## The share of Ge replaced by Sn at which Mg2Ge (antifluorite) reaches the wanted density

Our aim was to tune the share of Ge replaced by Sn until the density of Mg2Ge (antifluorite) came within 0.02 g/cm³ of 3.45 g/cm³. All runs were done in UPET with PET-OMAD-S. Our choice was restricted to the settings we could actually run, which were 0, 25, 50, 75 and 100 %.

At 25 %, the result is 3.27 g/cm³. That falls short of the target. To find out which direction helps, we made a second run at 0 % and got 3.13 g/cm³. The linear estimate from the last two runs is about 57 %. We used 50 %, the nearest available setting, which gives 3.40 g/cm³. Since the last step helped but did not reach the target, we continued to 75 %, which gives 3.52 g/cm³. In the end no setting worked. The settings 50 % and 75 % are neighbours, and 3.45 g/cm³ falls between their results, yet both miss the tolerance. The nearest is 50 %, giving 3.40 g/cm³, and a linear interpolation puts the target at roughly 60 %.